Matching a set mean nearest-neighbour distance among crystals of three elements

This search goes through 13 crystals of three elements, one at a time, until one shows a mean nearest-neighbour distance of 2.66 Å within 0.04 Å. Method: LDA in Quantum ESPRESSO.

Known mean atomic mass of each candidate:

| candidate | mean atomic mass (u) |
|---|---|
| Ta2WN3 (P-6) | 98 |
| LiNbO3 (R-3c) | 30 |
| Ni2SiGe (Pmc2_1) | 55 |
| Si2N2O (Cmc2_1) | 20 |
| Na2SeO4 (Fddd) | 27 |
| CsLiO (P6_3/mmc) | 52 |
| Ti2CuRu (P4/mmm) | 65 |
| CdCN2 (R-3m) | 38 |
| HfPtGe (half-Heusler) | 149 |
| Al2CdS4 (I-4) | 42 |
| TaSiAs (P4/nmm) | 95 |
| TlCu4S3 (P4/mmm) | 69 |
| HfGaNi2 (Heusler) | 91 |

Among crystals of three elements, a higher mean atomic mass has mostly gone with a larger mean nearest-neighbour distance in earlier results, so that guides which candidate to try.

First candidate: TlCu4S3, with a mean nearest-neighbour distance of 2.40 Å. Since the value is too low, TaSiAs is tried next for its higher mean atomic mass of 95 u. It gives 2.58 Å. The last two results give a linear estimate of about 107 u for the mean atomic mass. Among the remaining crystals Ta2WN3 is closest, at 98 u. It gives 2.05 Å. Ta2WN3 breaks the rule of thumb: its result lies further from the target. The mean atomic mass does not settle everything, and the search continues. To raise the result, the next crystal has a higher mean atomic mass: HfPtGe, at 149 u. Its calculation gives 2.63 Å. Found after four runs: this crystal is within the tolerance of the target value.